# Which strain along [010] under uniaxial stress brings Mo2TeSe2S (Pm) to the wanted density?

We look for the strain along [010] under uniaxial stress at which the density of Mo2TeSe2S (Pm) reaches 6.783 g/cm³, within 0.008 g/cm³, and answer this with r2SCAN+D3(BJ) calculations in VASP 6.6.1. We restrict the search to -3, -2, -1 and 0 %, since the setup allows runs at these settings only.

At 0 %, the first calculation yields 6.717 g/cm³. The last run leaves the value too low. It is known that stretching a crystal usually lowers its density. Accordingly, the next run takes -2 %, giving 6.800 g/cm³. The results at -2 % and 0 % bracket the target. We therefore try -1 %, between the two, and get 6.758 g/cm³. Between -2 % and -1 %, which sit next to each other among the available settings, the result crosses 6.783 g/cm³ without either run landing within the tolerance. The search reports -2 % as the closest, at 6.800 g/cm³. Linear interpolation gives about -1.6 %.